I want the share of Sn replaced by Ge at which the density of SnO2 (rutile) reaches 6.16 g/cm³, within 0.03 g/cm³. I calculate it with PBE in Quantum ESPRESSO 7.5. My choice is limited to 0, 25, 50, 75 and 100 %.

I start at 50 %. It gives 6.31 g/cm³. The result is too high. With only one point I do not know which way to move, so I run 75 %: 6.14 g/cm³.

This result is within the tolerance, so no further runs are needed. If interpolated between runs, 6.16 g/cm³ falls at about 72.1 %.